The aim is to find the share of P replaced by Sb at which the lattice parameter a of AlBPN (P-6m2) equals 3.2346 Å to within 0.0200 Å. Calculations were performed with PBE+D3(BJ) in Quantum ESPRESSO. Calculations are available only at 0, 33.3, 66.7 and 100 %.

A first run was made at 66.7 %. It gives 3.3519 Å. Since the result exceeds the target and one run does not indicate the direction, a second calculation was made at 100 %. It yields 3.4713 Å. From a straight line through the previous two runs, the target is expected at about 34 %. The next run was therefore made at 33.3 % and gives 3.2467 Å. With this result inside the tolerance, the search is complete. It required three runs.